# Search over biaxial strain in the (0001) plane for a chosen mean nearest-neighbour distance of Si3Sn (P3m1)

The mean nearest-neighbour distance of Si3Sn (P3m1) depends on the biaxial strain in the (0001) plane, and GFN1-xTB runs in tblite 0.8.0 are used to find where it reaches 2.425 Å, within 0.002 Å. Calculations can be performed at -2, -1, 0, +1 and +2 % only.

Starting at 0 %, the run returns 2.442 Å.

The current value is too high. Since stretching a crystal usually moves its atoms apart, the next run uses -2 %, which gives 2.426 Å. With this result inside the tolerance, the workflow finishes after two runs.